How the strain along [001] under uniaxial stress can bring SiGe3 (P-4m2) to a wanted Poisson's ratio

In this section I look for the strain along [001] under uniaxial stress that brings the Poisson's ratio of SiGe3 (P-4m2) to 0.1986, within 0.0010, with calculations done in Quantum ESPRESSO 7.5 at the PBEsol level. Only the settings 0, +1.5, +3 and +4.5 % were available for the runs.

At 0 %, the first calculation gives 0.2122. Run one used an end setting and came out too high. That leaves settings on one side only. Next is +3 %, which gives 0.2007.

Because the last step was in the right direction but too small, +4.5 % was tried next, further along, and it gives 0.1954. Neither +3 % nor +4.5 % meets the tolerance, although the target of 0.1986 lies between their results and the two settings are neighbours. The closest result is 0.2007, from +3 %. Drawing a straight line between both results gives about +3.6 % for the target.